# The net spin moment per atom of crystals that contain tin and the search for a target value

Which of 8 crystals that contain tin has a net spin moment per atom of 1.20 μB, within 0.05 μB? To answer this, the net spin moment per atom was calculated one candidate at a time using PBE in the unnamed code.

Earlier calculations provide the mean nearest-neighbour distance of all the candidates, and these values are collected in the following table.

```
candidate           mean nearest-neighbour distance (Å)
RuSnPb2O6 (P4/mmm)                                 2.18
CrSn2 (P6_422)                                     3.02
Mn3SnN (R-3m)                                      2.15
Mn3Fe3Sn2 (P-6m2)                                  2.53
TiCo2SnO6 (R3)                                     1.98
Eu4HgSnS6 (P-3m1)                                  2.90
HfRuSn2O6 (C2/m)                                   2.10
CoSnO3 (R-3)                                       2.06
```

Since earlier results for crystals that contain tin show that a larger mean nearest-neighbour distance generally comes with a larger net spin moment per atom, this was used as a guide in the search.

The first calculation was done for Mn3SnN, and the result is 0.00 μB.

As this is too low, a crystal with a larger mean nearest-neighbour distance was needed, so Eu4HgSnS6 (mean nearest-neighbour distance of 2.90 Å) came next and gave 2.33 μB.

From a linear estimate based on the last two results, the target lies at a mean nearest-neighbour distance of about 2.54 Å. I therefore chose Mn3Fe3Sn2, the nearest remaining candidate with 2.53 Å, which gives 1.50 μB.

Since the result is too high, I chose a crystal with a smaller mean nearest-neighbour distance next, namely RuSnPb2O6 (2.18 Å), and it gives 0.15 μB.

This brings the search to an end without a result. The computed values and the rule behind the search point to a mean nearest-neighbour distance from 2.18 Å to 2.53 Å for the crystal we want, and the list of untried candidates contains nothing in that window. The closest we came was Mn3Fe3Sn2, at 1.50 μB.